# Volume per atom of Au3Pt (Cu3Au type) as a function of strain along [111] under uniaxial stress

We search for the strain along [111] under uniaxial stress that brings the volume per atom of Au3Pt (Cu3Au type) to 17.207 Å³ within 0.005 Å³, using EAM in LAMMPS. We can run calculations only at -1, -0.5, 0, +0.5 and +1 %.

Starting at -0.5 %, the result is 17.226 Å³. The current result is too high, and stretching a crystal usually gives it more volume. The search therefore tries -1 % next and obtains 17.206 Å³. This is close enough to 17.207 Å³ to meet the tolerance, so no further runs follow. Between the calculated points, the value reaches exactly 17.207 Å³ at roughly -0.975 %.